**Control of the mean nearest-neighbour distance of CdF2 (fluorite) by way of the pressure**

This search looks for the pressure at which the mean nearest-neighbour distance of CdF2 (fluorite) equals 2.2944 Å, with a tolerance of 0.0010 Å. The calculations are done with LDA in CP2K 2026.2. Results can be obtained at 0, 1.5, 3 and 4.5 GPa, but not at intermediate settings.

The search begins at 0 GPa, which gives 2.3120 Å. It is established that pressure usually brings the atoms closer together. With the value so far too high, the search continues at 1.5 GPa. The result is 2.3029 Å. The last two runs, joined by a straight line, meet the target near 2.9 GPa. Of the available settings, 3 GPa is closest. It gives 2.2945 Å. This is within the tolerance, and the search ends.